Which of 12 crystals that contain hafnium has a formation energy of -1.50 eV/atom, within 0.09 eV/atom? Candidates are calculated one by one, using PBE in VASP.

Previous calculations provide the mean nearest-neighbour distance for each candidate, as follows.

| candidate | mean nearest-neighbour distance (Å) |
|---|---|
| HfTaNb2C4 (P-6m2) | 2.1606 |
| Zr2HfTiSi4 (Pmm2) | 2.6781 |
| ZrHf2CN2 (P3m1) | 2.2658 |
| HfNbO4 (I-4m2) | 2.0540 |
| SrCaHfRuO6 (F-43m) | 2.1570 |
| HfTiTaN3 (P3m1) | 2.1898 |
| HfSnS4 (R-3m) | 2.6607 |
| Hf2Ni (I4/mcm) | 2.6928 |
| HfWC2 (R-3m) | 2.2288 |
| HfZn5Ni (P4/mmm) | 2.5633 |
| ZrHfRuN3 (P2_1/m) | 2.1763 |
| HfSi2GeO8 (P2/m) | 1.8438 |

The selection draws on earlier results for crystals that contain hafnium, in which a larger mean nearest-neighbour distance has mostly been accompanied by a higher formation energy.

We began with HfZn5Ni, which gives -0.19 eV/atom.

The value exceeds the target. We therefore moved to HfTiTaN3, whose mean nearest-neighbour distance is smaller at 2.1898 Å, and obtained -1.45 eV/atom.

This is the crystal sought, and the search ends after two runs.